The task is to pick out, from 14 crystals of space group Pmm2, a crystal whose effective electron mass is 0.468 mₑ within 0.010 mₑ. Candidates are run one after another with PBE in SIESTA. Minimum direct gap for each candidate, from earlier calculations:

| candidate | minimum direct gap (eV) |
|---|---|
| CsScSO | 1.298 |
| ZrHf2SiO8 | 1.600 |
| Mg2ScTaO6 | 2.789 |
| BaCaAsI | 1.033 |
| NbPb2BiO6 | 1.933 |
| Ba2SrZr3O9 | 3.419 |
| LiAgGeO3 | 0.964 |
| RbYSeO | 0.798 |
| CsYSO | 1.456 |
| Rb2TaNbO6 | 2.433 |
| ScTaPb2O6 | 2.676 |
| Cd8Te6SeS | 0.555 |
| TaNb3N4 | 0.628 |
| BaZr2SnO6 | 3.017 |

Earlier results for crystals of space group Pmm2 show that those with a larger minimum direct gap mostly have a larger effective electron mass. Used this to choose the next candidate. For Rb2TaNbO6, taken first, the calculated effective electron mass is 0.574 mₑ. Too high, so next a crystal with a smaller minimum direct gap: NbPb2BiO6 (minimum direct gap 1.933 eV), which gives 0.563 mₑ. The value is too high, so the next pick has a smaller minimum direct gap. CsScSO, with 1.298 eV, gives 0.514 mₑ. A straight line through the last two results puts the target at a minimum direct gap of about 0.702 eV. Nearest of those left is TaNb3N4, at 0.628 eV, and it gives 0.471 mₑ. This crystal meets the target of 0.468 mₑ. Search ended after four runs.